For HfSnO4 (Cmmm), we search for the biaxial strain in the (001) plane that gives a band gap of 2.63 eV, with a tolerance of 0.01 eV. The calculations use r2SCAN in the unnamed code. All structures used here were first relaxed with PBE. You can pick from 0, +1, +2 and +3 %, and no other settings are possible for the runs.

Our starting point is 0 %, with a result of 2.80 eV.

The first run used the setting at one end of the range, and its result was already too high. That leaves only the settings on one side, so the next run uses +1 %, which gives 2.71 eV.

A linear estimate from the last two runs points to about +1.9 %. We take +2 %, the closest available setting, and get 2.62 eV.

The result lies within the tolerance, which completes the search.